# Finding the pressure that gives Al4SbAsP2 (Pmm2) a wanted lattice parameter a

We determine the pressure for which the lattice parameter a of Al4SbAsP2 (Pmm2) equals 3.915 Å within 0.006 Å, and we do so by running revTPSS calculations in VASP 6.6.1. The calculations are possible at 0, 2, 4 and 8 GPa and at no other setting.

We begin with a run at 0 GPa, which gives 4.030 Å. The current value is too high, and pressure usually shortens the lattice parameters. The next setting is therefore 4 GPa. It returns 3.966 Å. Drawing a straight line through the last two results, we place the target at about 7.2 GPa. At 8 GPa, the nearest setting we can use, the result is 3.913 Å. Since the value is within the tolerance, the search ends.